### Screening of crystals of space group I-42m for a given effective hole mass

Among 11 crystals of space group I-42m, we searched for one with an effective hole mass of 0.55 mₑ to within 0.05 mₑ. Each candidate was calculated in turn with mBJ as implemented in VASP 6.6.1. All structures were first relaxed with r2SCAN, a method other than the one used here. The following table reports, for each candidate, the band gap obtained in earlier calculations.

| candidate | band gap (eV) |
|---|---|
| Al4As3P | 2.1 |
| CaHfAl2O6 | 4.7 |
| BaHfAl2O6 | 4.8 |
| Zn2AlAgTe4 | 2.1 |
| NaZn2AlTe4 | 2.3 |
| ZrHf2SnS8 | 1.6 |
| NaLaHf2O6 | 4.2 |
| In3TlS4 | 0.7 |
| BeAl2SiAs4 | 1.9 |
| SrHfAl2O6 | 4.8 |
| LiLaTi2O6 | 3.0 |

Earlier results for crystals of space group I-42m show that those with a larger band gap mostly have a larger effective hole mass. This trend guides the choice of candidates.

For the first candidate, ZrHf2SnS8, the effective hole mass came out as 0.78 mₑ. With the result above the target, we turned to In3TlS4, whose band gap of 0.7 eV is smaller. It yielded 0.53 mₑ. It is therefore the crystal that was looked for. The search required two runs.